We look for the biaxial strain in the (0001) plane that gives Ba2BiSbO6 (R-3) a volume per atom of 15.82 Å³, to within 0.02 Å³, using PET-MAD-S 1.6 in UPET. The setup allows runs at -1, -0.5, 0, +0.5 and +1 % and at no other settings.

The run at 0 % gives 15.74 Å³. So far the value is too low, and stretching a crystal usually gives it more volume. This points to +1 % as the next setting. It gives 15.92 Å³. Drawing a straight line through the last two points puts the target near +0.44 %. At +0.5 %, the nearest option, we obtain 15.83 Å³. That is within the tolerance. The search takes three runs in total.

Below, every run from this note appears in the order of execution.

| strain (%) | volume per atom (Å³) |
|---|---|
| 0 | 15.74 |
| 1 | 15.92 |
| 0.5 | 15.83 |